**Finding the biaxial strain in the (110) plane that gives GaInN2 (P-4m2) a target mean nearest-neighbour distance**

The aim is to find the biaxial strain in the (110) plane that brings the mean nearest-neighbour distance of GaInN2 (P-4m2) to 2.0046 Å, with a tolerance of 0.0010 Å. Runs were done with PBEsol in Quantum ESPRESSO 7.5. Calculations can be carried out at -2, -1, 0, +1 and +2 % only.

Starting at 0 %, the result is 2.0154 Å. The value so far is too high. Since stretching a crystal usually moves its atoms apart, the next run uses -1 %, which gives 2.0102 Å. A straight line through the last two runs reaches the target at about -2.1 %. The nearest available setting is -2 %, which gives 2.0051 Å. That lies within the tolerance, and no further runs were needed.